**Biaxial strain in the (010) plane required for a target minimum direct gap in Bi2Sb2Te3S3 (Cm)**

At which biaxial strain in the (010) plane does Bi2Sb2Te3S3 (Cm) have a minimum direct gap of 0.526 eV, within 0.010 eV? This is determined with PBE+D3(BJ) calculations in Quantum ESPRESSO. Calculations can be set up at -2, -1, 0, +1 and +2 % and at no other settings.

Starting at 0 % gives 0.472 eV.

This is too low, and one run does not show which direction raises it. A second run at -1 % gives 0.398 eV.

A linear estimate from the last two runs puts the target at about +0.7 %. The run at +1 %, the closest setting, gives 0.531 eV.

The target is met within the tolerance, which ends the search.

Below, the runs appear in the order in which they were made, with their results.

```
strain (%),minimum direct gap (eV)
0,0.472
-1,0.398
1,0.531
```